## Which of the crystals of space group P4/mmm has the wanted formation energy

Using SevenNet-l3i5 in SevenNet 0.13.0, candidates among 16 crystals of space group P4/mmm are calculated one by one until one has a formation energy within 0.10 eV/atom of -1.00 eV/atom.

For each candidate, earlier calculations provide the mean nearest-neighbour distance:

| candidate | mean nearest-neighbour distance (Å) |
|---|---|
| AlCo2Mo | 2.53 |
| Rb2Hf2O5 | 2.24 |
| Al2PtRh | 2.63 |
| CsFeBr4 | 2.71 |
| NiAuSn4 | 2.78 |
| Sr2TiBiSe6 | 2.76 |
| Ba2RuPbO6 | 2.22 |
| Sr2TiNbSe6 | 2.71 |
| Sc2TaNbRu4 | 2.76 |
| Ba3TaRu2O9 | 2.18 |
| NbRu | 2.77 |
| KLaSn2O6 | 2.21 |
| Sr2YNbO6 | 2.21 |
| LaTa2AgO7 | 2.12 |
| Sr2NbInO6 | 2.18 |
| Sr2TaAlO6 | 2.10 |

Among crystals of space group P4/mmm, a larger mean nearest-neighbour distance has mostly gone with a higher formation energy in earlier results, so the search uses this as a guide.

1. For Sc2TaNbRu4, the first candidate, the calculation gives -0.58 eV/atom.
2. Above the target: a smaller mean nearest-neighbour distance is needed, and Al2PtRh, at 2.63 Å, gives -1.04 eV/atom.

Since this result meets the target within the tolerance, this crystal is the answer.